To find the biaxial strain in the (100) plane at which Nb3AlPtMo3 (Pmm2) has a density of 10.36 g/cm³ (within 0.02 g/cm³), calculations were run with PET-MAD-S 1.6 using UPET 0.3.1. The data set contains runs for -2.25, -1.5, -0.75 and 0 %, and for no other settings.

The first run, at 0 %, gives 10.04 g/cm³. The value so far is too low. Since stretching a crystal usually lowers its density, the next run uses -1.5 %, which gives 10.26 g/cm³. A linear estimate from the last two runs gives about -2.18 %. The next run is therefore at -2.25 %, the nearest available setting, and the result is 10.37 g/cm³. This meets the target of 10.36 g/cm³ within the tolerance. The search took three runs in total.